**On locating a prescribed band gap among crystals that contain gallium**

It is asked which of 10 crystals that contain gallium has a band gap of 1.838 eV, within 0.070 eV. The band gap is calculated with LDA in CP2K 2026.2 for one candidate at a time. Prior to these calculations, the structures had been relaxed with rev-vdW-DF2.

For all candidates the mean atomic mass is known in advance. The values are given in the following table.

\begin{tabular}{lr}
\hline
candidate & mean atomic mass (u) \\
\hline
GaCuO2 (Cmc2\_1) & 41.3 \\
Al2GaBN4 (Pmm2) & 23.8 \\
Ga3B3PN5 (P-6m2) & 28.6 \\
CrGaS2I2 (Pmm2) & 73.3 \\
AlGaSbN (R3m) & 58.1 \\
AlGaB2N4 (P-6m2) & 21.8 \\
Ga2Ge3Te6 (R3m) & 102.1 \\
GaInS2 (P-6m2) & 62.2 \\
Ga4GeTe7 (P-3m1) & 103.7 \\
AlGa2B3N6 (R3) & 23.6 \\
\hline
\end{tabular}

The selection makes use of the observation, from earlier results for crystals that contain gallium, that a higher mean atomic mass is mostly accompanied by a smaller band gap. The calculation is first performed for CrGaS2I2, yielding a band gap of 0.252 eV. A crystal with a lower mean atomic mass is needed because the last value is too low. The choice falls on AlGa2B3N6 (mean atomic mass 23.6 u), which gives 2.116 eV. A straight line through the last two results places the target at a mean atomic mass of about 31.0 u. Of the candidates left, Ga3B3PN5 comes nearest, with 28.6 u, and it gives 0.186 eV. If the last two results are joined by a straight line, the target corresponds to a mean atomic mass of about 24.3 u. Among the remaining crystals, Al2GaBN4, at 23.8 u, lies nearest. It yields 1.797 eV. The target of 1.838 eV is met within the tolerance, and the search among the crystals ends here.